# Finding the share of S replaced by Se that gives CuAg2C3S3N3 (Cm) a chosen volume per atom

The question is this. At what share of S replaced by Se does the volume per atom of CuAg2C3S3N3 (Cm) reach 20.126 Å³, within 0.200 Å³? We answer it with PBEsol calculations in VASP. Only a fixed set of settings is allowed: 0, 33.3, 66.7 and 100 %.

The first run is at 33.3 %. It gives 20.702 Å³. That is too high. One run cannot show which way to go, so we try a second setting, at 66.7 %. It gives 21.468 Å³. Fit a straight line to the last two points. It meets the target at about 8 %. So the next run is at 0 %, the nearest setting, and gives 19.764 Å³. The search ends without a match. Results for the neighbouring settings 0 % and 33.3 % bracket 20.126 Å³, but neither is close enough. We keep 0 %, which gives 19.764 Å³. A straight line between them meets the target near 13 %.